### Search over share of Se replaced by S for a chosen density of GaCuSe2 (I-42d)

For GaCuSe2 (I-42d) we search for the share of Se replaced by S that gives a density of 5.102 g/cm³ within 0.050 g/cm³. Each run is an HSE06 calculation in the unnamed code. Only 0, 25, 50, 75 and 100 % are available as settings for a run.

At 75 % the result is 4.652 g/cm³. Too low, but one point says nothing about the direction. A second run at 100 % gives 4.324 g/cm³. From the last two runs, a straight line predicts the target at roughly 41 %. The nearest setting on offer is 50 %. It yields 4.949 g/cm³. The last step went the right way but not far enough, so we go further, to 25 %. It gives 5.215 g/cm³. The search ends without a match. The target of 5.102 g/cm³ lies between the results for 25 % and 50 %, which are neighbouring settings, but neither result is within the tolerance. The closer one is 25 %, with 5.215 g/cm³. A straight line between the two results reaches the target at about 36 %.